The question here is which of 15 crystals of space group P-6m2 has a density of 4.28 g/cm³, within 0.20 g/cm³. I calculated the density for one candidate at a time with optB88-vdW in SIESTA 5.4.2.

The mean atomic mass of each candidate is already known and is listed below.

\begin{tabular}{lr}
\hline
candidate & mean atomic mass (u) \\
\hline
Ga2BiCl & 96 \\
BaAgAs & 107 \\
Ti2SeSO & 45 \\
Ga2BiI & 119 \\
Sc2NiSnO6 & 36 \\
ZnSiN2 & 30 \\
WSO & 77 \\
TaCrS4 & 60 \\
WMoS4 & 68 \\
ZrVTe2S2 & 77 \\
TaWN2 & 98 \\
Co2SeSO & 49 \\
TiTeSe & 85 \\
VMoS4 & 46 \\
Ga2BiBr & 107 \\
\hline
\end{tabular}

The choice was guided by earlier results for crystals of space group P-6m2, in which a higher mean atomic mass mostly came with a higher density.

I began with ZrVTe2S2, which gave 5.53 g/cm³. As the result was above the target, the next candidate needed a lower mean atomic mass. TaCrS4, with 60 u, gave 5.50 g/cm³. With the result too high, a lower mean atomic mass was called for, and VMoS4 (46 u) came next, giving 4.22 g/cm³. That places the crystal within the tolerance, and the search among the candidates ended there.